Searching crystals of three elements for a given longitudinal speed of sound

Which crystal, of 12 crystals of three elements, reaches a longitudinal speed of sound of 5.0 km/s, within 0.3 km/s? Candidates are calculated singly with PBE in the unnamed code. The table lists the volume per atom of each candidate, taken from earlier calculations.

```
candidate                  volume per atom (Å³)
MgCd2O3 (P3m1)                           15.270
Al3GaO6 (R3)                              9.071
BaNbO3 (cubic perovskite)                13.997
Zn2NiPd (Pmmm)                           13.282
Hf3TiSe8 (Pmm2)                          29.875
YPtSb (half-Heusler)                     24.163
MgMnS2 (P-4m2)                           21.956
VSiC2 (P3m1)                             11.034
ZrAs2S6 (P4_2/m)                         29.177
HfMoN2 (P-3m1)                           11.031
Mg3Te2Se (P3m1)                          31.829
GeSnF4 (C222_1)                          19.292
```

Earlier results for crystals of three elements suggest that a larger volume per atom usually comes with a lower longitudinal speed of sound. The search uses this.

For GeSnF4, the first candidate, the longitudinal speed of sound comes out as 2.0 km/s. That is too low, so the next candidate has a smaller volume per atom: Al3GaO6, at 9.071 Å³. It gives 9.3 km/s. By a straight line through the two latest results, the target lies near a volume per atom of 15.092 Å³. MgCd2O3, at 15.270 Å³, is nearest and gives 4.9 km/s. That matches 5.0 km/s within the tolerance. The search stops after three runs.